# Searching among crystals that contain nitrogen for a given band gap

This search runs through 13 crystals that contain nitrogen to find a band gap of 1.94 eV, allowing 0.10 eV. Calculations with LDA in SIESTA 5.4.2 are done for one crystal at a time. The structures used here are those obtained by relaxation with r2SCAN+rVV10. The table gives the known mean atomic mass for every candidate.

```
candidate           mean atomic mass (u)
GaBN2 (Pmma)                          27
B6AsN5 (R32)                          17
AlB5P2N4 (P3m1)                       17
InBPN (Amm2)                          43
In2Sb3As4N3 (P3m1)                    78
Ga2NCl (P-6m2)                        47
In2B4Sb3N3 (P3m1)                     57
ScBN2 (Aem2)                          21
InB2N3 (Fmm2)                         30
Ga2BrN (P-6m2)                        58
ScBN2 (P-3m1)                         21
BN (P-6m2)                            12
AlBN2 (Aem2)                          16
```

Among crystals that contain nitrogen, a higher mean atomic mass has mostly gone with a smaller band gap in earlier results. The choice of candidates follows this. The search starts with In2B4Sb3N3, which gives 0.00 eV. Since the value is too low, the search moves to a lower mean atomic mass. GaBN2, with 27 u, gives 2.53 eV. A straight line through the two most recent points reaches the target at a mean atomic mass of roughly 34 u. The nearest candidate left is InB2N3, at 30 u, and its result is 1.89 eV. This crystal is the one sought, and the search ends.